# Finding a suitable maximum zone-centre phonon frequency without LO shift among crystals of four elements

I wanted to find out which of 8 crystals of four elements had a maximum zone-centre phonon frequency without LO shift of 286 cm⁻¹, within 40 cm⁻¹. The candidates were calculated one at a time with PET-MAD-S 1.6+D3(BJ) in UPET 0.3.1.

Before the search began, the mean atomic mass of each candidate was known. It is given below.

| candidate | mean atomic mass (u) |
|---|---|
| NbReMo2S8 (Pm) | 60.6 |
| Ti2BrN2Cl (Pmm2) | 39.9 |
| AlB2PN2 (Cm) | 17.9 |
| SrCaI2F2 (R-3m) | 69.9 |
| BiSbS2I2 (Pmc2_1) | 108.1 |
| AlGa3TlAs5 (R3m) | 81.5 |
| Al2Ga2SbAs3 (Amm2) | 67.5 |
| MoGeN2F4 (Amm2) | 34.1 |

Earlier results showed a trend for crystals of four elements: those with a higher mean atomic mass mostly had a lower maximum zone-centre phonon frequency without LO shift. This guided which candidate was tried. The search began with Ti2BrN2Cl. Its maximum zone-centre phonon frequency without LO shift came out as 645 cm⁻¹. Because the result was too high, the search turned to a higher mean atomic mass. NbReMo2S8, with a mean atomic mass of 60.6 u, gave 424 cm⁻¹. A linear estimate from the last two results placed the target at a mean atomic mass of about 73.5 u. The nearest candidate left was SrCaI2F2 (69.9 u), which gave 268 cm⁻¹. Since this was close enough to 286 cm⁻¹, this crystal was the one looked for and the search ended after three runs.